Shear modulus of crystals that contain tin: search for a target value

The task is to find which of 8 crystals that contain tin has a shear modulus of 34 GPa, within 2 GPa. The shear modulus is calculated for one candidate at a time with CHGNet 0.3.0 in the chgnet package.

Values of volume per atom for each candidate, from earlier calculations, are listed below.

| candidate | structure | volume per atom (Å³) |
|---|---|---|
| CuSnPF | P4/mmm | 18.16 |
| ZnSnP2 | I-42d | 23.21 |
| CaSnO3 | cubic perovskite | 13.45 |
| WSn3O8 | P2 | 13.20 |
| GeSnO4 | Cmmm | 11.17 |
| BaSnSO2 | P4/mmm | 18.57 |
| IrSn2 | fluorite | 22.03 |
| Sr2MnSnO6 | P4/mmm | 12.90 |

The selection uses a trend from earlier results for crystals that contain tin: where the volume per atom is larger, the shear modulus is mostly lower. The first candidate is CaSnO3. Its shear modulus comes out as 71 GPa. Too high. Moving to a larger volume per atom, the next run is BaSnSO2 (volume per atom 18.57 Å³), with a result of 37 GPa. Since the value is above the target, IrSn2 is chosen next for its larger volume per atom of 22.03 Å³. It yields 5 GPa. The search ends without a match. Based on the results so far and the selection rule, the wanted crystal should have a volume per atom between 18.57 Å³ and 22.03 Å³, but none of the remaining candidates falls in that range. The closest result was that of BaSnSO2, at 37 GPa.